## Search among films that contain tin for a target electron affinity

This report tracks a search among 11 films that contain tin for an electron affinity of 5.4 eV within 0.1 eV, using PBEsol in PySCF, one candidate per run.

Known band gap of the candidates, from earlier calculations:

```
candidate,crystal structure,film,band gap (eV)
CdSnSb2(11-20),P3m1,4.6 Å,0.94
Sn5Te4Se(11-20),R-3m,4.4 Å,0.83
SiGeSn(100),C2/m,"6.2 Å, H-capped",1.03
SnPb5Se6(010),C2/m,12.9 Å,0.52
GeSnTeS(11-20),R3m,8.3 Å,0.66
CdSnP2(11-20),P3m1,8.3 Å,0.66
KSn2AsBr2(11-20),P-6m2,4.2 Å,1.25
Ge2SnSe3(010),Cm,8.0 Å,0.77
SnGeSiC(11-20),R3m,3.7 Å,0.79
Ge2SnSe2S(11-20),P3m1,7.9 Å,0.80
SnSeS(110),I4_1md,10.6 Å,0.49
```

Earlier results show that for films that contain tin the band gap and the electron affinity mostly move in opposite directions: a larger band gap, a smaller electron affinity. The choice follows this rule.

We start with SnGeSiC(11-20). Its electron affinity comes out as 4.0 eV. Too low. We move to a smaller band gap and take SnSeS(110) (0.49 eV), which gives 5.4 eV. The target of 5.4 eV is met, and the search ends with this crystal.